A step-by-step search among crystals of space group Fm-3m for a target transverse speed of sound

Here is our question. Which of 15 crystals of space group Fm-3m has a transverse speed of sound of 3.4 km/s, within 0.1 km/s? We calculate the transverse speed of sound for one candidate at a time, using MACE-MPA-0 in MACE. The mean atomic mass does not need to be calculated. The table below gives it for every candidate.

```
candidate   mean atomic mass (u)
Ba2ScNbO6                   50.9
BaCaSn2O6                   51.1
Ni7Ru                       64.0
Ca6SiCO2                    31.3
Ba2SnPbO6                   69.7
Mn8CN                       46.6
Ta3Nb                      158.9
Ba2ScNbSe6                  88.6
Sr2SiGeO6                   37.2
Sr2LiReO6                   46.4
BaCaZr2O6                   45.6
Ca2RuH6                     20.8
Ba2TiTaO6                   59.9
Ni7Cu                       59.3
Ba2TaAlO6                   57.9
```

Earlier results for crystals of space group Fm-3m show a trend. Those with a higher mean atomic mass mostly have a lower transverse speed of sound. We use this to guide our choice.

The search starts at Ca6SiCO2. There the transverse speed of sound is 4.0 km/s. The result is above what we want. We turn to Ba2ScNbO6, which has a higher mean atomic mass of 50.9 u. Its calculation gives 3.8 km/s. By a straight line through the last two points, the target lies near 90.1 u in mean atomic mass. Ba2ScNbSe6 (88.6 u) is nearest and gives 1.7 km/s. A linear estimate from the last two results places the target near a mean atomic mass of 58.1 u. The closest remaining candidate is Ba2TaAlO6, at 57.9 u, giving 3.6 km/s. A straight line through the last two results puts the target at a mean atomic mass of about 61.1 u. Of the remaining candidates, Ba2TiTaO6 comes nearest (59.9 u), and it gives 3.5 km/s. Here we have found the crystal we were looking for. No more candidates need checking.